A crystal among crystals that contain bismuth with the target volume per atom

My goal was to find, among 12 crystals that contain bismuth, one whose volume per atom comes to 13.83 Å³ within 0.70 Å³. I ran MACE-MPA-0+D3(BJ) calculations in MACE for one candidate at a time.

The table below gives the mean atomic mass of each candidate, known before the search.

```
candidate     structure  mean atomic mass (u)
ScBiO3              R3c                    60
KBiS2              Imma                    78
ScAlBi2O6         P-6m2                    59
Bi2TeS2          I4_1md                   122
CdBiS2Cl           Pnma                    84
K2CuBiI6          Fm-3m                   111
Bi4Te4SeS          C2/m                   146
Sr2TaBiO6        P2_1/c                    66
BiAsTe2            P3m1                   135
ScAlBi2O6            R3                    59
BiSbS3               Cm                    85
Bi2Sb2Te3Se3       C2/m                   128
```

For crystals that contain bismuth, previous results suggest that a higher mean atomic mass tends to mean a larger volume per atom, and I picked candidates accordingly.

I started with Bi2Sb2Te3Se3, whose volume per atom came out at 30.14 Å³. The result exceeded the target, and a candidate with a lower mean atomic mass was chosen, Sr2TaBiO6 at 66 u. This gave 14.81 Å³. A straight line through the last two results puts the target at a mean atomic mass of about 62 u. Of the crystals left, ScBiO3 comes nearest (60 u), and it gave 13.85 Å³. So this one fits, and I did not need to look further.